We searched for the biaxial strain in its plane that brings the mean nearest-neighbour distance of PtTe2 (single layer) to 2.683 Å within 0.002 Å, using PBEsol in VASP. The calculations are limited to 0, +1, +2 and +4 %.

First result: 2.673 Å, at 0 %. So far the result is too low, and stretching a crystal usually moves its atoms apart. The search therefore moves to +2 %, with 2.691 Å. A linear estimate from the last two runs puts the target at about +1.1 %, so we run the closest setting, +1 %, and get 2.682 Å. The target, 2.683 Å, is met within tolerance, and the search ends.